# Which of the films with (11-20) faces meets a surface energy target

One candidate at a time, the surface energy is calculated with PET-OMAD-S in UPET 0.3.1 until one of 11 films with (11-20) faces gives 3.3 J/m² within 0.1 J/m².

Known mean nearest-neighbour distance per candidate, taken from previous calculations:

```
candidate         crystal structure   film  mean nearest-neighbour distance (Å)
Al2GaP3(11-20)                 P3m1  9.6 Å                               2.3380
Hf2Ti2C3N(11-20)               R-3m  4.7 Å                               2.1333
Na3LiS4(11-20)                P-6m2  4.3 Å                               2.3736
InAuSe2(11-20)                  R3m  8.6 Å                               2.5088
Zn2CdSe3(11-20)                P3m1  8.3 Å                               2.4308
LaTiAl4(11-20)               P6/mmm  6.7 Å                               2.7343
TiMoC(11-20)                   P3m1  7.5 Å                               2.0434
TaNbN2(11-20)                 P-6m2  7.3 Å                               2.1169
Ba2SO(11-20)                   P3m1  6.9 Å                               2.5703
MgCdS2(11-20)                  P3m1  4.1 Å                               2.3972
PtRh(11-20)                    R-3m  5.5 Å                               2.5951
```

Among films with (11-20) faces, those with a larger mean nearest-neighbour distance have mostly had a lower surface energy in earlier results. The choice follows this trend.

For Zn2CdSe3(11-20), calculated first, the result is 0.3 J/m². Since the value is below the target, TaNbN2(11-20) follows, with its smaller mean nearest-neighbour distance of 2.1169 Å. It gives 2.9 J/m². From a linear estimate the target lies at a mean nearest-neighbour distance of about 2.0686 Å. TiMoC(11-20), with 2.0434 Å, comes nearest of those left and gives 3.3 J/m². That matches the target within tolerance. The search ends with this crystal.